### Search over strain along [110] under uniaxial stress for a target density in Ba2ScNbO6 (P4/mmm)

The task is to find the strain along [110] under uniaxial stress at which the density of Ba2ScNbO6 (P4/mmm) reaches 6.091 g/cm³, within 0.005 g/cm³, using PBEsol calculations in VASP. Only the settings 0, +1, +2 and +3 % were available for the runs.

The first run, at 0 %, gives 6.123 g/cm³.

So far the result is too high, and because stretching a crystal usually lowers its density, the search moves to +1 %. There the calculation gives 6.092 g/cm³. With this value inside the tolerance, the search stops after two runs.